Finding the pressure that gives TiN (rock salt) a target Poisson's ratio

At which pressure does the Poisson's ratio of TiN (rock salt) reach 0.2264, within 0.0006? I answer this with PBEsol calculations in Quantum ESPRESSO 7.5. My calculations cover 0, 2.5, 5, 7.5 and 10 GPa and nothing else.

I start at 0 GPa, which gives 0.2232. The first run uses the setting at one end of the range and gives a value that is too low. Only settings on one side remain, so 2.5 GPa comes next. It gives 0.2261. It meets the target of 0.2264 within the tolerance, so I made no further runs.